The task is to find the shear strain between [001] and [110] at which the band gap of GaSb (zinc blende) reaches 0.77 eV, within 0.01 eV. Calculations with HSE06 in VASP answer it. All structures had first been relaxed with r2SCAN. The search is limited to 0, +1.2, +2.4 and +3.6 %. Runs cannot be made at any other setting.

First run: at +2.4 %, the value is 0.72 eV. The value is too low. With only one run, the right direction is unclear. The second run, at 0 %, gives 0.82 eV. A straight line through the last two runs reaches the target at about +1.2 %. The nearest available setting is +1.2 %. It gives 0.77 eV. The result meets the target of 0.77 eV within the tolerance. The search stops after three runs.